We look among 10 films that contain oxygen for an electron affinity of 5.635 eV within 0.200 eV, calculating one candidate after another with vdW-DF-cx in SIESTA 5.4.2. Earlier calculations give the mean nearest-neighbour distance of each candidate:

\begin{tabular}{lrrr}
\hline
candidate & crystal structure & film & mean nearest-neighbour distance (Å) \\
\hline
TiO2(100) & C2/m & 11.8 Å & 1.85 \\
Al2CuAgO4(11-20) & P-6m2 & 7.3 Å & 1.88 \\
ZrO2(010) & P2\_1/c & 10.5 Å & 2.04 \\
MgO(001) & rock salt & 6.3 Å & 2.12 \\
Ta2O5(010) & Cmmm & 6.5 Å & 1.93 \\
GeO2(100) & P4\_32\_12 & 10.0 Å & 1.79 \\
ZnWO4(010) & P2/c & 11.6 Å & 1.87 \\
ZnO(001) & rock salt & 10.7 Å & 2.13 \\
SiGeO4(010) & Cmmm & 6.2 Å & 1.79 \\
Sr2ZnCu2S2O2(100) & I4/mmm & 7.9 Å & 2.25 \\
\hline
\end{tabular}

Among films that contain oxygen, a larger mean nearest-neighbour distance has mostly gone with a smaller electron affinity in earlier results, and the choice follows this. The first candidate is Ta2O5(010), with an electron affinity of 3.706 eV. Too low, hence GeO2(100), with mean nearest-neighbour distance 1.79 Å, which is smaller. It gives 5.516 eV. This matches 5.635 eV within the tolerance, so this crystal is the one looked for.